**Finding a crystal with a given density among crystals that contain antimony**

Which of 10 crystals that contain antimony has a density of 5.64 g/cm³, within 0.09 g/cm³? We answer this one candidate at a time. Each calculation uses PBEsol+D3 in SIESTA. For every candidate, the mean atomic mass is already known. It is listed below.

```
candidate,structure,mean atomic mass (u)
In4SbAsP2,P-4m2,90
GaInSb2,F-43m,107
GaInSb2,P3m1,107
BiSbTeSe2,R3m,123
Cs2AgSbCl6,Fm-3m,71
Al5InSb6,P31m,82
In3SbAsP,Imm2,95
GaIn3Sb3P,Pmm2,101
Ga3SbAs2,Imm2,80
CuSbN2,I-42d,53
```

Earlier results for crystals that contain antimony show a pattern. Those with a higher mean atomic mass mostly have a higher density. This guides the choice.

Cs2AgSbCl6 is calculated first. Its density is 4.08 g/cm³. The result lies below the target. So we move to a higher mean atomic mass. GaInSb2 (F-43m), with 107 u, gives 5.63 g/cm³. This matches the target of 5.64 g/cm³. The crystal sought is found after two runs.